Among 12 crystals of two elements, one is to be found whose bulk modulus equals 317 GPa within a tolerance of 10 GPa. The candidates are calculated one after another, with PBE in the unnamed code. The following values of the volume per atom are available from earlier calculations.

```
candidate	volume per atom (Å³)
BeO (wurtzite)	7.01
NiGe (Pnma)	13.73
ZnF2 (rutile)	12.20
NaBr (rock salt)	27.49
LaN (rock salt)	18.72
TaC (rock salt)	11.21
TiSi2 (Cmcm)	14.35
BC5 (I-4m2)	6.01
InN (zinc blende)	16.09
MgH2 (rutile)	10.25
CrO2 (P4_2/mnm)	9.61
RuO2 (rutile)	10.64
```

Earlier results for crystals of two elements show that those with a larger volume per atom mostly have a lower bulk modulus. This is used to guide the choice of the next candidate. The search is begun with NaBr, for which 19 GPa is obtained. The value lies below the target. A candidate with a smaller volume per atom is therefore needed, and TaC, with 11.21 Å³, is calculated, giving 324 GPa. This result is within the tolerance of the target, so the search among the crystals is complete.